We look for the biaxial strain in the (010) plane that brings the maximum zone-centre phonon frequency without LO shift of BN (Fmm2) to 1326 cm⁻¹ (tolerance 10 cm⁻¹), calculating with GFN1-xTB in tblite 0.8.0. The calculations can be run at -2.4, -1.2, 0, +1.2 and +2.4 % and at no other settings.

The first run, at 0 %, gives 1255 cm⁻¹.

The result lies below the target. To find the direction, a second run at +1.2 % follows, giving 1185 cm⁻¹.

From a linear estimate the target lies at about -1.2 %. Running at the nearest setting, -1.2 %, yields 1329 cm⁻¹.

This matches the target of 1326 cm⁻¹ within tolerance. The search stops after three runs.

For reference, the runs described above are listed here in order of execution.

\begin{tabular}{lr}
\hline
strain (\%) & max. phonon at Γ, no LO shift (cm⁻¹) \\
\hline
0 & 1255 \\
1.2 & 1185 \\
-1.2 & 1329 \\
\hline
\end{tabular}